Problem: 9 crystals that contain arsenic are candidates for an estimated Vickers hardness of 3.85 GPa, within 0.10 GPa. We calculate them one by one with MACE-MPA-0 in MACE 0.3.16. Below, bulk modulus for each candidate, taken from earlier calculations.

| candidate | bulk modulus (GPa) |
|---|---|
| In3SbAsP (Pm) | 50 |
| GaInSbAs (Pmm2) | 47 |
| GaB3As4 (P3m1) | 107 |
| Al4As3P (I-42m) | 89 |
| Ga3SbAs2 (P3m1) | 52 |
| AlGa3Sb3As (R3m) | 51 |
| AlGa4As5 (Cm) | 68 |
| Al2Ga4SbAs5 (P3m1) | 65 |
| Ga4BSb2As3 (R3m) | 63 |

Earlier results for crystals that contain arsenic show bulk modulus and estimated Vickers hardness mostly rising together: a higher bulk modulus, a higher estimated Vickers hardness. The next candidate is chosen accordingly.

Candidate 1 is In3SbAsP, which gives 2.95 GPa.

To bring the value up, we choose a higher bulk modulus. Ga4BSb2As3 has 63 GPa and gives 4.68 GPa.

By a straight line through the last two points, the target needs a bulk modulus near 57 GPa. Ga3SbAs2, with 52 GPa, is closest among the rest and yields 3.98 GPa.

A linear estimate places the target at about 50 GPa in bulk modulus. Of the remaining crystals, AlGa3Sb3As (51 GPa) is nearest. Result: 3.90 GPa.

This is the one looked for. It agrees with 3.85 GPa within the tolerance.